The target is a volume per atom of 13.892 Å³ for PtIr7 (Cmmm), with a tolerance of 0.040 Å³. Runs with vdW-DF-C09 in SIESTA are made at different values of the biaxial strain in the (010) plane until it is met. Calculations are available only at -2.4, -1.2, 0, +1.2 and +2.4 %.

Starting at 0 %, the calculation returns 14.286 Å³.

So far the value is too high. The relevant fact is that stretching a crystal usually gives it more volume. Accordingly, −2.4 % is tried next. Its result is 13.909 Å³.

This result is within the tolerance. No further run is needed.